The target is a volume per atom of 31.532 Å³ for Ge2SnPb (Pmn2_1), within 0.050 Å³, and the variable to adjust is the biaxial strain in the (001) plane. Each run was a calculation with PBE in CP2K. Because the available runs cover just -3, -2, -1 and 0 %, the question can only be answered to the resolution of these settings.

A first run was made at 0 %, and the result is 31.907 Å³. It is known that stretching a crystal usually gives it more volume. As the result up to this point was too high, this pointed towards -1 %, which gave 31.564 Å³. This lies close enough to the target of 31.532 Å³, and the search was therefore stopped after two runs.